The aim is to find, among 8 crystals that contain rhodium, a crystal whose elastic constant C44 is within 2.00 GPa of 30.18 GPa. Each candidate is calculated in turn with CHGNet 0.3.0 in the chgnet package. Earlier calculations give the following values of volume per atom for the candidates.

```
candidate   structure  volume per atom (Å³)
LaRh3B          Pm-3m                 15.79
AlRh        CsCl type                 13.57
HfRh3B          Pm-3m                 14.07
MgRh2O4        spinel                 11.60
NbRh3      Cu3Au type                 14.93
CeRh3B          Pm-3m                 15.28
NdRh3B          Pm-3m                 15.51
K2NaRhF6        Fm-3m                 15.40
```

Among crystals that contain rhodium, a larger volume per atom has mostly gone with a lower elastic constant C44 in earlier results. The choice is guided by this.

We start with CeRh3B, whose elastic constant C44 comes out as 13.42 GPa. Too low. The next candidate has a smaller volume per atom: HfRh3B, at 14.07 Å³, gives 28.89 GPa. This is the crystal sought, and the search ends.